Among 12 crystals of space group Amm2, we seek one with a density of 6.14 g/cm³ within 0.30 g/cm³. The calculations use r2SCAN as implemented in VASP, one candidate at a time.

The following table gives the known mean atomic mass for all candidates.

```
candidate    mean atomic mass (u)
Ru2W3Mo                     141.6
Ag3Sn4                      114.1
GaIn3P4                      67.3
HfPbO3                       86.7
Y3Sc3FeSb2                   77.9
MgCd3Te4                    109.0
ZrNbGe2O6                    42.5
Si12GeSnC10                  27.0
Ga2In2AsP3                   67.1
K2PdBr3Cl                    65.7
Y2Mg3Ag5                     79.0
Ta2Ru3MoSi3                  93.9
```

Earlier results for crystals of space group Amm2 show that a higher mean atomic mass mostly goes with a higher density. This trend guides the choice of candidates.

Our first candidate, Ru2W3Mo, yields 15.43 g/cm³. The result is too high. We therefore pick a crystal with a lower mean atomic mass: K2PdBr3Cl, at 65.7 u. It gives 3.34 g/cm³. A linear estimate from the last two results suggests a mean atomic mass near 83.3 u. The closest remaining candidate is HfPbO3, with 86.7 u. Its result is 10.15 g/cm³. A straight line through the last two results puts the target at a mean atomic mass of about 74.3 u. Among the remaining candidates, Y3Sc3FeSb2 comes nearest, at 77.9 u. It gives 5.29 g/cm³. Fitting a straight line to the last two results gives a mean atomic mass of about 79.4 u. Of the candidates left, Y2Mg3Ag5 lies closest with 79.0 u. The calculation returns 5.94 g/cm³. The search is complete after five runs, as this crystal meets the target within the tolerance.